Calculations with PBE in GPAW were run for In2O3 (R-3c) to find the share of In replaced by Al giving a lattice parameter c of 13.2082 Å, within 0.0800 Å. The available settings were 0, 25, 50, 75 and 100 %, and no runs were made at other values.

At 50 %, the first calculation gave 13.5432 Å. The value was above the target. Since a single run gave no direction, we tried 0 % next, which gave 14.7297 Å. Drawing a straight line through the last two results gave about 64 % for the target. The run at 75 %, the nearest possible setting, gave 13.4825 Å. A linear estimate from the last two runs put the target at about 91 %, so we ran at 100 %, the closest setting available. It gave 13.1578 Å. This was close enough to the target, and we stopped the search at that point.

Below, the runs are listed in the order they were made.

\begin{tabular}{lr}
\hline
share replaced (\%) & c (Å) \\
\hline
50 & 13.5432 \\
0 & 14.7297 \\
75 & 13.4825 \\
100 & 13.1578 \\
\hline
\end{tabular}